### Tuning the strain normal to the plane of AlAgSeS (R3m) by biaxial strain in the (0001) plane

Which biaxial strain in the (0001) plane gives AlAgSeS (R3m) a strain normal to the plane of 1.26 %, to within 0.30 %? Calculations with PBE in VASP 6.6.1 are used to find out. Consider only -3, -1.5, +1.5 and +3 %, since runs at any other setting are not possible here.

Start with +3 %. The result is −2.36 %. With the value too low, the next setting is chosen on the side indicated by the fact that a crystal that is stretched in a plane usually gets thinner across it. This is −1.5 %, and the result is 1.39 %. This meets the target of 1.26 % within the tolerance. The search ends after two runs.